**Tuning the lattice parameter c of NbBiO4 (Cmmm) through the pressure**

This search aims to find the pressure at which NbBiO4 (Cmmm) attains a lattice parameter c of 3.1826 Å, to within 0.0030 Å, using PBEsol calculations in GPAW 26.7.0. Runs were possible at 0, 4, 8, 12 and 16 GPa and at no other settings, which limits the question to these points.

The first run, at 0 GPa, gives 3.2153 Å. The value so far was too high. Because pressure usually shortens the lattice parameters, the next run used 8 GPa, which gave 3.1816 Å. This meets the target of 3.1826 Å within the tolerance, and the search stops. Between the calculated points, a value of exactly 3.1826 Å would correspond to about 7.76 GPa.